We look for the pressure at which CdS (zinc blende) has a change in volume per atom of −5.83 %, within 0.40 %. The runs use PET-MAD-S 1.6 in UPET. Runs can be carried out at 2, 4, 6 and 8 GPa and at no other setting.

Starting at 2 GPa gives −3.08 %. The first run used a setting at one end of the range, and its value was too high. Only settings on one side remain, so the next run uses 6 GPa. It gives −8.09 %.

A straight line through the last two runs reaches the target at about 4.2 GPa. The nearest available setting is 4 GPa, which gives −5.76 %. The result lies within the tolerance, and the search stops here, after three runs.